We search 8 films with (11-20) faces that contain arsenic for one with an electron affinity of 3.8 eV within 0.1 eV, calculating electron affinity with r2SCAN+D3(BJ) in VASP 6.6.1 for one candidate at a time. Crystal structures were relaxed beforehand with PBEsol. For each candidate, the band gap is available from earlier calculations and is given in the table below.

| candidate | crystal structure | film | band gap (eV) |
|---|---|---|---|
| Ga3In2As5(11-20) | R3m | 6.2 Å | 0.5 |
| Cd4AsPCl2(11-20) | – | 9 Å, As at the surface | 1.2 |
| AlInAsP(11-20) | P3m1 | 8.2 Å | 2.0 |
| AlGaAsN(11-20) | R3m | 7.1 Å | 0.7 |
| AlAs(11-20) | wurtzite | 8.0 Å | 2.0 |
| Al5Sb4As(11-20) | R3m | 8.6 Å | 1.0 |
| Al3As2P(11-20) | P3m1 | 5.9 Å | 0.5 |
| In3As2N(11-20) | P3m1 | 6.0 Å | 0.6 |

The selection is guided by earlier results for films with (11-20) faces that contain arsenic: in these, the electron affinity mostly falls as the band gap rises.

For In3As2N(11-20), the first candidate, the calculated electron affinity is 4.5 eV. The next candidate, Cd4AsPCl2(11-20), has a larger band gap of 1.2 eV, chosen because the last result was too high. Its result is 4.2 eV. This is above the target, so the next candidate has a larger band gap: AlInAsP(11-20), with a band gap of 2.0 eV. It gives 3.7 eV. This crystal is therefore identified as the one sought, and no further candidates are examined.